The aim is a mean nearest-neighbour distance of 2.763 Å for Ca2Li2SbAs (Pmm2), within 0.001 Å, and the strain along [100] under uniaxial stress needed for it is determined by calculation (PBE, GPAW). The choice of setting is confined to -2.4, -1.2, 0, +1.2 and +2.4 %, as runs cannot be performed anywhere else.

A first run was made at 0 %, giving 2.754 Å.

The result so far is too low. Given that stretching a crystal usually moves its atoms apart, the appropriate next setting is +1.2 %, and the value obtained with it is 2.759 Å.

According to a straight line through the last two points, the target lies at about +2.2 %. A run at the nearest setting, +2.4 %, yielded 2.763 Å.

The value is accepted, since it falls within the tolerance of the target. The search ends after three runs.